### BAs (zinc blende): setting the minimum direct gap by shear strain between [110] and [001]

At what shear strain between [110] and [001] does the minimum direct gap of BAs (zinc blende) reach 4.015 eV, within 0.020 eV? Calculations with HSE06 in PySCF answer this. All structures come from an earlier relaxation with PBEsol. Each run must use one of the listed settings. These are 0, +1.12, +2.25 and +3.38 %.

We start at 0 %. The result is 4.173 eV.

Because the first run sat at the end of the range and came out too high, only one side can be searched. +2.25 % is tried next. It yields 3.873 eV.

Next comes a linear estimate. The last two runs point to about +1.2 %. At +1.12 %, the closest setting, the result is 4.029 eV.

It meets the tolerance. In total the search took three runs.